## On the choice of share of Ca replaced by Sr that gives CaF2 (fluorite) a desired entropy at 298 K

This section follows a search for the share of Ca replaced by Sr that gives CaF2 (fluorite) an entropy at 298 K of 22.9 J/(K·mol of atoms), within 0.2 J/(K·mol of atoms), the entropy at 298 K being calculated with PBEsol in VASP. At our disposal are runs at the settings 0, 25, 50, 75 and 100 % and at no others, and it is within this set that the answer has to be found.

The search opens with a run at 75 %, which gives 26.4 J/(K·mol of atoms). The value so far lies above the target, but one run alone does not reveal the direction in which to move, so a second is made at 25 %, giving 24.3 J/(K·mol of atoms). This is closer, though not yet close enough, so we continue in the same direction to 0 %, where the result is 22.9 J/(K·mol of atoms). This meets the target 22.9 J/(K·mol of atoms) within the tolerance, which concludes the search after three runs.